Search over pressure for a given refractive index of GeN2 (Pa-3)

For GeN2 (Pa-3), the pressure is sought at which the refractive index equals 2.584 within 0.006. The search uses PBEsol as implemented in VASP. Only the settings 0, 5, 10, 15 and 20 GPa are available for these runs.

Run one is made at 0 GPa and gives 2.705. Next is 5 GPa, which gives 2.668. It was chosen because the first run, at an extreme of the range, gave a value above the target, so only one side of the range was left to search.

On a linear estimate from the two most recent runs, the target lies near 16.4 GPa. A run at 15 GPa, the nearest available setting, gives 2.610. The last two points, joined by a straight line, meet the target at around 19.5 GPa. Taking the nearest available setting, 20 GPa, the result is 2.587. This is within tolerance of the target, so the search ends here.